This search finds the pressure that gives KBr (rock salt) a band gap of 4.643 eV, within 0.030 eV. Each run is a PBEsol calculation in VASP. No setting other than 0, 1.5, 3 and 6 GPa can be run.

Run one, at 6 GPa: 4.982 eV. Starting from an end of the range gave a value that was too high. All remaining settings lie on one side, and 1.5 GPa is next. The result is 4.537 eV. A straight line through the two latest results meets the target near 2.6 GPa, so the next run uses 3 GPa and gives 4.707 eV. Between 1.5 GPa and 3 GPa the result crosses 4.643 eV, yet neither setting falls within tolerance. The nearer of the two is 3 GPa, giving 4.707 eV. Interpolating linearly between them gives about 2.4 GPa for the target.

Each run mentioned above appears in the table below, earliest first.

```
pressure (GPa),band gap (eV)
6,4.982
1.5,4.537
3,4.707
```